Using VASP 6.6.1 with PBE+D3(BJ), we vary the biaxial strain in the (0001) plane for WS2 (P6_3/mmc) until its electronic permittivity comes to 11.567, within 0.007. Calculations can be done at -0.5, 0, +0.5 and +1 % only, which sets the resolution of the answer.

The search begins at 0 %, which gives 11.609. The first value is too high, and one point gives no direction. The run at +0.5 % returns 11.658. A straight line through the last two runs reaches the target at about -0.43 %. The nearest available setting is -0.5 %, which gives 11.570. This is within the tolerance, so the search stops here.